The task is to find, among 10 crystals that contain zinc, a crystal whose formation energy lies within 0.0900 eV/atom of -2.0017 eV/atom. Candidates are calculated one after the other with LDA in SIESTA 5.4.2.

The candidates are listed below together with their known mean atomic masses.

```
candidate,structure,mean atomic mass (u)
Zn2Cu3S5,I4/mmm,48.17
ZnSnSb2,R3m,106.90
ZnGeN2,Pna2_1,41.51
Mg3ZnO4,C2/c,25.29
MgZnSnO4,Imma,38.91
VMnZn6,P4/mmm,62.27
Zn2Al5Cu3,Cm,45.63
ZnSe,rock salt,72.18
HfZnGeSnO6,R3,53.12
Zn5SeS4,I-4m2,53.41
```

In earlier results for crystals that contain zinc, a higher formation energy is mostly found together with a higher mean atomic mass. This helps in picking the next candidate.

The first candidate is HfZnGeSnO6, and its formation energy comes out as -2.2796 eV/atom.

The result lies below the target. The next candidate therefore has a higher mean atomic mass: VMnZn6, at 62.27 u, which gives -0.0540 eV/atom.

A straight line through the last two results puts the target at a mean atomic mass of about 54.26 u. Of the candidates left, Zn5SeS4 comes nearest (53.41 u), and it gives -0.8141 eV/atom.

The search stops without a match. Based on the values obtained so far, a suitable crystal would need a mean atomic mass from 53.12 u to 53.41 u, and no remaining candidate has one in that range. Of the crystals computed, HfZnGeSnO6 came nearest, with -2.2796 eV/atom.